Calculations with SevenNet-l3i5+D3(BJ), performed in SevenNet, are used to locate the biaxial strain in the (0001) plane at which MgZn5O6 (P31m) has a volume per atom of 11.93 Å³, within 0.01 Å³. Calculations are available only at the following settings: -2.25, -1.5, -0.75 and 0 %.

Starting at 0 % gives a value of 12.11 Å³. It is well established that stretching a crystal usually gives it more volume. As the current result was too high, the setting -0.75 % was the sensible next choice, and it returned 12.03 Å³.

A straight line through the previous two results meets the target at approximately -1.69 %. Running at the nearest available setting, -1.5 %, gives 11.93 Å³. The value is acceptably close to 11.93 Å³, and no further runs are required.